# On the substitution energy of arsenic-doped crystals and the search for a target value

We search 15 arsenic-doped crystals for a substitution energy of 6.48 eV, allowing a tolerance of 0.30 eV. Each candidate is treated individually with MACE 0.3.16 at the MACE-MPA-0 level.

Earlier calculations provide the change in volume per atom for every candidate, as summarised in the following table.

```
candidate     crystal structure                                                                defect  change in volume (%)
NaLaSeO                     R3m                                            As-doped, cell of 52 atoms                  0.34
Si3Ge                      P3m1                                            As-doped, cell of 36 atoms                  0.18
Sc2Ge3Te3Se3               C2/m                                            As-doped, cell of 33 atoms                 -0.45
FeSe2                      Pnnm                                            As-doped, cell of 24 atoms                  0.02
SiC                      P6_3mc                                            As-doped, cell of 72 atoms                  2.23
SiO2                         P1                                            As-doped, cell of 24 atoms                  1.35
MgZnSe2                    P3m1  As-doped, −0.8% biaxial strain in the (0001) plane, cell of 36 atoms                  0.41
TiSiGe                     F222                                            As-doped, cell of 36 atoms                  0.46
Co3RuSi4                     R3                                            As-doped, cell of 32 atoms                  0.85
W3Si5Ge                    Imm2                                            As-doped, cell of 27 atoms                  0.86
Zn3Al2S6                     R3                                            As-doped, cell of 33 atoms                  1.23
C                      P6_3/mmc                                            As-doped, cell of 48 atoms                  3.62
InP                   rock salt                                            As-doped, cell of 54 atoms                  0.37
Li3PO4                   Pmn2_1                                            As-doped, cell of 32 atoms                  2.05
Mg2Cd4Se3S3               P-3m1                                            As-doped, cell of 36 atoms                  1.05
```

Earlier results for arsenic-doped crystals show that those with a larger change in volume per atom mostly also have a higher substitution energy. This tendency guides the choice of candidates. The search starts with As-doped W3Si5Ge, which gives 1.36 eV. The value lies below the target. The next candidate, As-doped C, has a larger change in volume per atom of 3.62 % and gives 6.63 eV. Accordingly, this is the crystal in question, and the search ends here.